**Dependence of the density of Li8PbO6 (R-3) on biaxial strain in the (11-20) plane**

Question: at which biaxial strain in the (11-20) plane does the density of Li8PbO6 (R-3) reach 4.310 g/cm³, within 0.010 g/cm³? The answer is obtained from PBEsol calculations in SIESTA 5.4.2. Calculations are available only at -3, -2, -1 and 0 %.

Run 1: 0 %, result 4.173 g/cm³. The result is too low. The next setting, −2 %, was taken on the side indicated by the fact that stretching a crystal usually lowers its density. It gave 4.277 g/cm³. A straight line through the last two results puts the target near −2.6 %. At −3 %, the nearest setting available, the value is 4.330 g/cm³. The search ends without a match. Settings −3 % and −2 % are neighbours and their results enclose 4.310 g/cm³, yet both fall outside the tolerance. Closest: −3 %, 4.330 g/cm³. Interpolated setting for the target: about −2.6 %.